The aim was to find the isotropic strain at which the band gap of ZnSe (zinc blende) reached 1.55 eV, within 0.01 eV. Each run was an LDA calculation in the unnamed plane-wave code. No runs were possible at settings other than -3, -2.5, -2, -1.5, -1, 0, +0.5, +1, +1.5, +2, +2.5 and +3 %.

The first calculation was done at -1.5 % and gave 1.44 eV. The result lay below the target, and a second point was needed to find the direction. At 0 % the value was 1.25 eV. The straight line through the two latest points met the target at about -2.37 %. At -2.5 %, the nearest available setting, the result was 1.58 eV. Since the results at -2.5 % and -1.5 % were on either side of the target, -2 % was tried next and gave 1.51 eV. Since -2.5 % and -2 % are neighbouring settings and their results enclosed 1.55 eV, no further runs were possible. Neither was within the tolerance. The closest value, 1.58 eV, came from -2.5 %, and a straight line between the two results reached the target at about -2.29 %.